For SrZrAl2O6 (I-42m), we vary the pressure until the mean nearest-neighbour distance matches 1.9431 Å to within 0.0020 Å, calculated with LDA in SIESTA 5.4.2. Only the settings 0, 2.5, 5 and 10 GPa are admissible for the calculations.

The first run, at 0 GPa, gives 1.9623 Å.
The value obtained so far is too high. It is known that pressure usually brings the atoms closer together, so the search moves to 5 GPa and obtains 1.9488 Å.
The step was too small, though correctly directed. The next run, at 10 GPa, gives 1.9365 Å.
The target of 1.9431 Å is bracketed by the neighbouring settings 5 GPa and 10 GPa, and no setting lies in between. Of the two, 5 GPa comes closer with 1.9488 Å, still outside the tolerance. Linear interpolation suggests about 7.3 GPa.